## A numerical search through crystals of space group Cm for a wanted maximum zone-centre phonon frequency without LO shift

Using UPET 0.3.1 with PET-MAD-S 1.6, I determine which of 12 crystals of space group Cm has a maximum zone-centre phonon frequency without LO shift of 186.31 cm⁻¹, to within 20.00 cm⁻¹, by calculating one candidate after another.

Known values of the bulk modulus, from earlier calculations, for each candidate:

| candidate | bulk modulus (GPa) |
|---|---|
| Ta5NbN6 | 272.70 |
| Cd10TeSe8S | 47.35 |
| Si4SnC5 | 194.64 |
| Ge7Pb3 | 48.44 |
| ZnGaAuSe3 | 52.89 |
| In8AsN7 | 119.86 |
| GaIn5Sb6 | 43.59 |
| La2Ga3Ir2Sb3 | 85.25 |
| Cd6Te3SeS2 | 44.84 |
| MgCd3Se2S2 | 53.91 |
| GaIn3Sb2As2 | 49.86 |
| Mg2Zn3Te4S | 45.38 |

Guide for the search: among crystals of space group Cm, earlier results show that a higher bulk modulus mostly comes with a higher maximum zone-centre phonon frequency without LO shift.

My first calculation is for GaIn3Sb2As2. It gives 235.91 cm⁻¹.

The value is above the target. I move to GaIn5Sb6, whose bulk modulus is lower (43.59 GPa), and obtain 195.35 cm⁻¹.

This is the crystal sought. The search is complete.